### Selecting from crystals of space group P-3m1 that contain antimony by minimum optical phonon frequency

To find a minimum optical phonon frequency of 108 cm⁻¹, within 3 cm⁻¹, among 14 crystals of space group P-3m1 that contain antimony, we calculate the minimum optical phonon frequency of single candidates in turn, with MACE-MPA-0 in MACE. We start from values of volume per atom that were already calculated for every candidate:

| candidate | volume per atom (Å³) |
|---|---|
| LiSbTe2 | 28.7 |
| WMoSb2 | 21.6 |
| La3Sb2S | 31.7 |
| TiMnSb2 | 21.1 |
| CrPtSb2 | 20.8 |
| In2AuSb3 | 27.5 |
| Lu3Sb2S | 25.1 |
| GdMn2Sb2 | 24.5 |
| Ti3SbO2 | 12.7 |
| Y3Sb2S | 27.0 |
| Bi2SbTe2S | 30.1 |
| GaIn2Sb3 | 27.0 |
| Sc3Sb2S | 22.8 |
| Mg2CdSb2 | 27.9 |

A useful guide comes from earlier results for crystals of space group P-3m1 that contain antimony. Those with a larger volume per atom mostly have a lower minimum optical phonon frequency, so we pick candidates with this in mind.

Our first candidate, Y3Sb2S, has a minimum optical phonon frequency of 77 cm⁻¹. The value lies below the target. Moving to a smaller volume per atom, we calculate TiMnSb2, whose volume per atom is 21.1 Å³, and get 109 cm⁻¹. The search is finished, since this crystal comes close enough to 108 cm⁻¹. It took two runs.